Matching a chosen formation energy within crystals that contain oxygen

Which of 12 crystals that contain oxygen has a formation energy of -1.6149 eV/atom, to within 0.0900 eV/atom? The formation energy is calculated with optB88-vdW in VASP, one candidate at a time.

Each candidate has a known volume per atom from earlier calculations. They are as follows.

| candidate | volume per atom (Å³) |
|---|---|
| Ba2LuSbO6 (Fm-3m) | 14.9 |
| Ba3GaO (Pm-3m) | 31.6 |
| Ca3GaO (Pm-3m) | 21.6 |
| Ba2YSbO6 (Fm-3m) | 15.2 |
| Ge3SnO8 (Immm) | 10.4 |
| Sr3GaO (Pm-3m) | 26.8 |
| YAlO3 (cubic perovskite) | 10.1 |
| GeSnO4 (I4_1md) | 11.1 |
| ZrHfSO (P3m1) | 14.8 |
| LiNb2AgO6 (R3) | 11.9 |
| Sr2GaSbO6 (P4/mmm) | 12.7 |
| YAlO3 (Pnma) | 10.3 |

Earlier results suggest a rule for crystals that contain oxygen. Those with a larger volume per atom mostly show a higher formation energy, and the next candidate is picked accordingly.

1. Starting with YAlO3 (Pnma), the result is -3.7222 eV/atom.
2. Below the target, so the search moves to a larger volume per atom. Sr3GaO, with 26.8 Å³, gives -1.4184 eV/atom.
3. Too high. The next candidate should have a smaller volume per atom, so Ca3GaO (21.6 Å³) is tried. It gives -1.5838 eV/atom.

Target met: Ca3GaO gives -1.5838 eV/atom. The search took three runs.